The task is to find, among 11 films with (001) faces, a crystal with an electron affinity of 4.492 eV within 0.200 eV. We use PBEsol in VASP and treat the candidates one by one.

For each candidate, the band gap is already known from previous calculations. The table collects these values.

```
candidate     crystal structure    film  band gap (eV)
NaClO4(001)                Cmcm  10.7 Å           5.52
ZrO2(001)                P2_1/c   5.2 Å           3.93
ZnWO4(001)                 P2/c   7.4 Å           2.04
AlNO4(001)                 P2_1   7.9 Å           1.80
MgO(001)              rock salt   8.4 Å           3.63
Sb2O3(001)                 Pccn  10.8 Å           1.87
RbCl(001)             rock salt  13.1 Å           4.80
SiGeO4(001)              P2_1/c   9.4 Å           2.59
TaSeN(001)               P2_1/c  11.2 Å           0.17
Cd2As3I(001)               C2/c   7.8 Å           0.39
KSbS2(001)                 C2/c  14.6 Å           1.19
```

The choice of the next candidate follows a trend seen in earlier results for films with (001) faces: a larger band gap mostly comes with a smaller electron affinity.

For ZrO2(001), our first candidate, the calculation yields 3.195 eV. We are below the target and move to SiGeO4(001), whose band gap of 2.59 eV is smaller. This gives 4.590 eV. Here the result agrees with the target of 4.492 eV, which identifies this crystal as the one sought.